Target: a density of 11.41 g/cm³, within 0.50 g/cm³, among 12 crystals of space group Cmmm that contain platinum. Method: r2SCAN in VASP 6.6.1, one candidate per run.

Known values of the mean atomic mass for the candidates are as follows.

```
candidate    mean atomic mass (u)
Al4CuAgPt2                   83.7
PtIr                        193.7
ScNiPt4                     147.3
TaNbAl10Pt4                  82.7
PtIr7                       192.6
HgPt3O6                      88.2
Al6Ni2CuPt3                  77.3
NiCu9Pt2                     85.1
Rb2Pt3Se2S2                 108.7
Al4CoPtRh2                   71.0
Al6CuPt3Ir2                  99.6
CaCuPt4                     147.3
```

Among crystals of space group Cmmm that contain platinum, a higher mean atomic mass has mostly gone together with a higher density in earlier results. The search uses this as a guide. The first candidate is Al6Ni2CuPt3, with a density of 9.61 g/cm³. The result lies below the target, which points to a higher mean atomic mass. The next candidate is Al6CuPt3Ir2, with 99.6 u, and it gives 11.95 g/cm³. A straight line through the last two results puts the target at a mean atomic mass of about 94.5 u. Of the remaining candidates, HgPt3O6 comes nearest (88.2 u), and it gives 12.17 g/cm³. This runs against the rule of thumb: the result for HgPt3O6 lies further from the target. The mean atomic mass is therefore not the only thing that matters, and the search proceeds. Because the last result exceeds the target, TaNbAl10Pt4 is taken next for its lower mean atomic mass of 82.7 u. Its result is 9.03 g/cm³. Because the last result falls short of the target, NiCu9Pt2 is taken next for its higher mean atomic mass of 85.1 u. Its result is 11.66 g/cm³. That is within the tolerance, so this is the crystal the search was meant to find.